Goal: the strain along [11-20] under uniaxial stress that brings the uniaxial stress of SiGe2 (P3m1) to -1.09 GPa, within 0.20 GPa. Each run is a calculation with PBEsol in GPAW 26.7.0. The calculations can be set up at -1.5, -0.75, +0.75 and +1.5 %, and at no other settings.

At -1.5 % the result is -2.14 GPa.

The value so far is too low. Since more stretching needs more tensile stress, the next run moves to -0.75 %, which gives -1.05 GPa.

With this result inside the tolerance, the search is complete after two runs.